A screen of crystals of space group P-3m1 for a given minimum optical phonon frequency

The question here is which of the 9 crystals of space group P-3m1 comes to a minimum optical phonon frequency of 182 cm⁻¹, to within 2 cm⁻¹. Calculations are done one candidate at a time, with PBEsol in the unnamed plane-wave code.

Values of mean nearest-neighbour distance from earlier calculations are listed for every candidate below.

```json
[
  {"candidate": "Ti3Al2Mo", "mean nearest-neighbour distance (Å)": 2.6732},
  {"candidate": "Zr3CN2", "mean nearest-neighbour distance (Å)": 2.2830},
  {"candidate": "Ti3CN2", "mean nearest-neighbour distance (Å)": 2.1084},
  {"candidate": "Ti3MoGe2", "mean nearest-neighbour distance (Å)": 2.5974},
  {"candidate": "La2S3", "mean nearest-neighbour distance (Å)": 2.8484},
  {"candidate": "Ti3Cu2Mo", "mean nearest-neighbour distance (Å)": 2.6447},
  {"candidate": "Hf3CN2", "mean nearest-neighbour distance (Å)": 2.2537},
  {"candidate": "La2O3", "mean nearest-neighbour distance (Å)": 2.4187},
  {"candidate": "La2Se3", "mean nearest-neighbour distance (Å)": 2.9694}
]
```

Earlier results for crystals of space group P-3m1 show that those with a larger mean nearest-neighbour distance mostly have a lower minimum optical phonon frequency, and this guided the choice of candidates.

The first candidate is Ti3Cu2Mo, with a minimum optical phonon frequency of 91 cm⁻¹.

With the result too low, the next choice is Hf3CN2, which has a smaller mean nearest-neighbour distance (2.2537 Å). The calculation gives 103 cm⁻¹.

To bring the value up, a candidate with a smaller mean nearest-neighbour distance is needed. Ti3CN2, whose mean nearest-neighbour distance is 2.1084 Å, gives 183 cm⁻¹.

This crystal is therefore the one sought, and the search ends here.